Target band gap among crystals of space group Imm2 that contain sulfur

Among 9 crystals of space group Imm2 that contain sulfur, a crystal with a band gap of 4.1 eV, within 0.1 eV, is sought. Each candidate is calculated in turn with mBJ using VASP. The geometries used here had been relaxed with PBEsol. Known values of mean atomic mass for all candidates are given below.

```
candidate,mean atomic mass (u)
MgCd4Se4S,82.2
CsAgP2S6,49.5
Cd7Se6S,92.3
CdHg2S3,101.6
Mg7Se6S,48.3
Pb5Te2Se2S,148.1
MgZn4Se4S,63.4
CsInP2S6,50.2
Zn3Hg2SeS4,80.5
```

Among crystals of space group Imm2 that contain sulfur, those with a higher mean atomic mass have mostly had a smaller band gap in earlier results, and the search uses this as a guide.

For CdHg2S3, the first candidate, the band gap comes out as 1.2 eV.

The result is too low. The next candidate, Mg7Se6S, has a lower mean atomic mass (48.3 u) and gives 4.1 eV.

Mg7Se6S meets the target with 4.1 eV, after two runs.